On the strain along [001] under uniaxial stress needed for a given volume per atom in Zr3Hf2Ti2N7 (C2/m)

To find the strain along [001] under uniaxial stress that brings the volume per atom of Zr3Hf2Ti2N7 (C2/m) to 11.337 Å³ within 0.007 Å³, runs with SevenNet-0 in SevenNet 0.13.0 are made at several settings. Runs could be performed at -3, -2, -1 and 0 % and at no other settings.

At -2 %, the first run yields 11.293 Å³. The value so far was too low. Since stretching a crystal usually gives it more volume, the next run moved to 0 %, which gave 11.388 Å³. By a linear estimate from the last two runs, the target lies at about -1.1 %. At -1 %, the nearest setting available, the value is 11.340 Å³. That result is within the tolerance, and no further runs were needed.

The runs described above are collected in the table below, in the order in which they were carried out.

| strain (%) | volume per atom (Å³) |
|---|---|
| -2 | 11.293 |
| 0 | 11.388 |
| -1 | 11.340 |